Out of 10 sheets that contain aluminium, I looked for one with an electron affinity of 1.644 eV, within 0.090 eV. Each candidate was calculated in turn using HSE06@PBE in GPAW 26.7.0. Prior to the calculations reported here, each structure was relaxed with PBE+D3(BJ). Earlier calculations give the band gap for every candidate, as shown in the following table.

| candidate | form | band gap (eV) |
|---|---|---|
| AlAuSe2 | 4 layers | 1.1 |
| AlBr3 | 3 layers | 4.9 |
| NbAlBr2N2 | single layer | 2.4 |
| AlHO2 | single layer | 5.9 |
| AlClO | 3 layers | 7.3 |
| Li3AlGa2S6 | single layer | 3.8 |
| AlB3P2N2 | single layer | 2.7 |
| AlAgCl4 | 4 layers | 4.5 |
| AlGaIn2Se6 | single layer | 1.9 |
| AlCl3 | 2 layers | 6.8 |

Earlier results for sheets that contain aluminium show that those with a larger band gap mostly have a smaller electron affinity, and this was used to guide the choice of candidates.

1. For the first candidate, NbAlBr2N2, the electron affinity is 3.757 eV.
2. Since the result is too high, I moved to AlCl3, whose band gap is larger at 6.8 eV, and this gives 2.005 eV.
3. As this is too high, a crystal with a larger band gap was needed, and AlClO, at 7.3 eV, gives 1.595 eV.

This lies close enough to the target of 1.644 eV, so the search ended with this crystal after three runs.